For TiTa (Cmmm), we search for the strain along [100] under uniaxial stress that brings the volume per atom to 17.896 Å³, allowing a deviation of 0.007 Å³. All runs use EAM in LAMMPS 22 Jul 2025. Only the following settings are available for runs: -2.4, -1.2, 0, +1.2 and +2.4 %.

A first calculation at 0 % yields 17.865 Å³. Because stretching a crystal usually gives it more volume, a result that is too low points toward +2.4 %. Running at +2.4 %, we obtain 17.930 Å³. A straight line through the last two runs reaches the target at about +1.1 %. The nearest available setting is +1.2 %, which gives 17.900 Å³. This result is close enough to the target of 17.896 Å³, and we stop here after three runs.